Which of 12 crystals of space group Cm has a maximum zone-centre phonon frequency without LO shift of 446 cm⁻¹, within 30 cm⁻¹? The maximum zone-centre phonon frequency without LO shift is calculated with MACE-MPA-0+D3(BJ) in MACE, one candidate at a time. The table below lists the candidates with their mean atomic mass, which is already known.

```
candidate   mean atomic mass (u)
W3Se2S4                    93.08
BiSb3S6                    76.66
Lu4S5O                     87.62
ZrSn2Se3S3                 73.53
Cd4Te2SeS                 101.98
Ga5InP6                    54.11
Cd4HgTe5                  128.82
Cd4HgSe5                  104.51
LuAlGa2O6                  43.74
Sc2HfSiO7                  37.13
Cd4HgS5                    81.05
AlGa3In2N6                 45.82
```

Among crystals of space group Cm, a higher mean atomic mass mostly goes with a lower maximum zone-centre phonon frequency without LO shift, according to earlier results. This helps us choose the next candidate.

A calculation for Sc2HfSiO7 comes first and yields 987 cm⁻¹. Too high. We therefore choose W3Se2S4, whose mean atomic mass is higher (93.08 u), and find 412 cm⁻¹. From a straight line through the last two results we estimate a mean atomic mass of 89.77 u. The nearest candidate left is Lu4S5O, with 87.62 u, giving 528 cm⁻¹. The last step is to compare the remaining candidates with the range the search now calls for. By the search rule and the results so far, a mean atomic mass between 87.62 u and 93.08 u is needed to reach 446 cm⁻¹. None of the untried candidates has one. With three runs made in total, the search ends, and the closest result belongs to W3Se2S4, with 412 cm⁻¹.